The question is at which biaxial strain in the (001) plane the mean nearest-neighbour distance of Fe4Co2NiPt (C2/m) reaches 2.497 Å, within 0.002 Å. Calculations with PBE in VASP answer it. The permitted settings are -2, -1, 0, +1 and +2 %. Runs at other settings are not possible.

A first calculation at 0 % yields 2.534 Å.

The value so far is too high. It is known that stretching a crystal usually moves its atoms apart. The next setting is chosen on the side this points to. That setting is −2 %. It gives 2.496 Å.

The tolerance is met. The search is complete after two runs.